Using PBEsol in VASP 6.6.1, I searched for the strain along [110] under uniaxial stress at which SrLiGaP2 (I-4m2) has a volume per atom of 19.37 Å³, within 0.02 Å³. My runs can be set up at -2, -1, 0, +1 and +2 % and nowhere else.

A first calculation at 0 % gives 19.23 Å³.
So far the value is too low. Since stretching a crystal usually gives it more volume, I moved to +1 %, which gives 19.31 Å³.
Drawing a straight line through the last two points puts the target at about +1.8 %. At +2 %, the closest available setting, the result is 19.40 Å³.
The search ends here without a match. +1 % and +2 % are neighbours among the available settings, and 19.37 Å³ lies between their results. Neither result is within the tolerance. Of the two, +2 % comes closest with 19.40 Å³. A linear interpolation places the target at about +1.7 %.